This search varies the strain along [100] under uniaxial stress for TaSi3Ge2C2 (Pm). The target is a volume per atom of 14.740 Å³, give or take 0.009 Å³. The calculations use PET-OMat-S in UPET 0.3.1. We can run at -0.8, 0, +0.8 and +1.6 %. No other settings are possible.

We start at +0.8 %. The result is 14.671 Å³.

The current value is too low. The next setting follows from physics, because stretching a crystal usually gives it more volume. We choose +1.6 %. It yields 14.734 Å³. With 14.734 Å³ at +1.6 %, the target is met after two runs.